**Matching a required elastic constant C44 within crystals that contain lutetium**

There are 11 crystals that contain lutetium to choose from, and the goal is an elastic constant C44 of 84.9 GPa within 3.0 GPa. Candidates are calculated in turn with MACE-MPA-0 in MACE 0.3.16.

For each candidate, the formation energy from earlier calculations is as follows.

```
candidate            formation energy (eV/atom)
LuScO3 (R-3c)                            -3.553
Lu2BiSb (R-3m)                           -0.880
LuCuO2 (R-3m)                            -2.595
LuNbSi2O8 (I-4m2)                        -3.055
Lu4CoNiPt2Sb4 (R3m)                      -0.979
RbLuAsI (R3m)                            -1.153
KLuSn2O6 (P4/mmm)                        -2.127
Lu2ZnS4 (spinel)                         -1.696
LuSc2AlO6 (R3)                           -3.538
LuSc2AlO6 (P-6m2)                        -3.439
LuAl2BiO6 (P4/mmm)                       -2.723
```

In earlier results for crystals that contain lutetium, the formation energy and the elastic constant C44 mostly move in opposite directions. A higher formation energy therefore points to a lower elastic constant C44, and that guides the choice.

1. Starting with Lu4CoNiPt2Sb4, the calculated elastic constant C44 is 53.9 GPa.
2. Too low. The next candidate is Lu2ZnS4, whose formation energy is lower at -1.696 eV/atom, and it gives 35.3 GPa.
3. Lu2ZnS4 broke the rule of thumb and moved the result away from the target, so more than the formation energy is involved. The search continues. To bring the value up, the next candidate has a lower formation energy: LuNbSi2O8 (-3.055 eV/atom). The result is 82.7 GPa.

That is within the tolerance, so this crystal is the one being looked for.